Strain along [100] under uniaxial stress as a control parameter for the minimum direct gap of SiO2 (rutile)

The aim was to identify the strain along [100] under uniaxial stress at which SiO2 (rutile) has a minimum direct gap of 7.86 eV, within 0.01 eV. To this end, TASK calculations were carried out with GPAW 26.7.0. The crystal structures had been relaxed beforehand with PBEsol. The available settings are restricted to -1, 0, +1 and +2 %.

The first calculation, performed at 0 %, yielded 7.91 eV. The value was too high. To establish the direction of the change, a further run was carried out at -1 %, which gave 7.97 eV. A linear estimate from the previous two runs suggests +0.8 %. Accordingly, +1 % was chosen as the nearest available setting, yielding 7.86 eV. The target of 7.86 eV is thus met within the tolerance, and the search was concluded after three runs.